We search 12 crystals of four elements for a minimum direct gap of 0.565 eV. The tolerance is 0.100 eV. Candidates are calculated one at a time with PBE in CP2K 2026.2. The geometries come from an earlier relaxation with PBEsol. The mean atomic mass is available for all candidates:

```
candidate   structure  mean atomic mass (u)
ScAlGa2O6          R3                  30.7
SrHf2PbO6       I-42m                  74.8
ScAl2InN4        P3m1                  33.7
Ca2ScNbO6        I4/m                  31.4
Mg6WTeO12         R-3                  32.5
Al3GaB2N6          P1                  21.4
MgHf2CdO6      Pmn2_1                  59.0
NaSr2IO6        Fm-3m                  42.1
Mg4TeSeS2        P3m1                  46.0
MgSnPbS3         I4mm                  74.4
CdSnH2O4           Pm                  37.1
Al8Sb4AsP3        R3m                  54.4
```

We know something from earlier results. In crystals of four elements, the minimum direct gap is mostly smaller when the mean atomic mass is higher. The search uses this. We start with Al3GaB2N6. The result is 4.549 eV. Above the target, so we move to a higher mean atomic mass. MgSnPbS3 (74.4 u) yields 0.577 eV. The target was 0.565 eV. This crystal meets it, so the search stops here.